Calculations with PBEsol in GPAW 26.7.0 are used to find the biaxial strain in the (001) plane at which BeS2 (Cccm) has a minimum direct gap of 0.828 eV, to within 0.006 eV. The choice is limited to 0, +1.5, +3 and +4.5 %, because runs were possible only at these settings.

The first run, at 0 %, gives 0.929 eV.

With the first run at the limit of the range and its value too high, only the settings on the far side were left to try. +3 % came next and gave 0.829 eV. This meets the target within the tolerance, which ended the search.